Target effective electron mass among crystals that contain chlorine

This section searches 10 crystals that contain chlorine for an effective electron mass of 0.882 mₑ ± 0.020 mₑ. Calculations use LDA in FLEUR, one candidate at a time. Structure relaxation was carried out with r2SCAN prior to the calculations reported here.

Earlier calculations give the following band gap for each candidate.

| candidate | band gap (eV) |
|---|---|
| CdCl2 (rutile) | 2.1 |
| KPbCl3 (cubic perovskite) | 1.9 |
| PbCl2 (rutile) | 2.8 |
| PbCl2 (Pnma) | 3.6 |
| LiCuCl2 (R-3m) | 1.8 |
| MgCl2 (rutile) | 4.3 |
| Sr2NCl (R-3m) | 1.8 |
| Ca2NCl (R-3m) | 2.2 |
| CaCl2 (rutile) | 5.0 |
| Th2BrN2Cl (P4mm) | 2.4 |

Earlier results for crystals that contain chlorine show that those with a larger band gap mostly have a larger effective electron mass. This guides the choice of candidates.

First calculated: PbCl2 (rutile), with an effective electron mass of 0.588 mₑ. Since the value is below the target, MgCl2 is chosen for its larger band gap (4.3 eV). Result: 0.354 mₑ. For MgCl2, the deviation from the target increased despite the trend in band gap. The rule of thumb does not hold in every case. Since the value is below the target, CaCl2 is chosen for its larger band gap (5.0 eV). Result: 0.892 mₑ. The crystal sought has been found, after three runs.